The biaxial strain in the (001) plane at which the mean nearest-neighbour distance of Ga2BP3 (Imm2) reaches 2.116 Å, within 0.002 Å, is determined from calculations with PBEsol in the unnamed plane-wave code. Runs are possible at -3, -1.5, 0, +1.5 and +3 % only, and no other settings were considered.

The first calculation, at -3 %, gives 2.080 Å. The last value was found to be too low. This points to the side of 0 %, because stretching a crystal usually moves its atoms apart, and a value of 2.104 Å was obtained with that setting. Assuming a linear dependence between the last two points, the target would be reached at about +1.5 %. At +1.5 %, the nearest setting available, 2.115 Å is obtained. This is within the tolerance of the target, 2.116 Å, and the search was ended after three runs.